Exercise: which of 9 crystals of space group Pnma has a maximum zone-centre phonon frequency without LO shift of 607 cm⁻¹, within 20 cm⁻¹? The maximum zone-centre phonon frequency without LO shift is calculated with PBEsol in VASP 6.6.1, one candidate at a time.

We already know the volume per atom of every candidate from earlier calculations. The values are as follows.

```
candidate  volume per atom (Å³)
PtSi                     14.892
ZrPtSi                   16.071
NiSi                     11.806
Sr2Ge                    32.539
LiMgN                    10.346
BaI2                     40.334
NaMgF3                   11.246
TiPdSi                   14.453
ThO2                     13.418
```

What do earlier results tell us? For crystals of space group Pnma, the maximum zone-centre phonon frequency without LO shift is mostly lower when the volume per atom is larger. We pick candidates with this in mind. We start with PtSi. The result is 405 cm⁻¹. This is too low. So we pick a crystal with a smaller volume per atom: NaMgF3, with 11.246 Å³. It gives 492 cm⁻¹. We are too low. A crystal with a smaller volume per atom should help. LiMgN has 10.346 Å³ and gives 610 cm⁻¹. This crystal is the one we were looking for.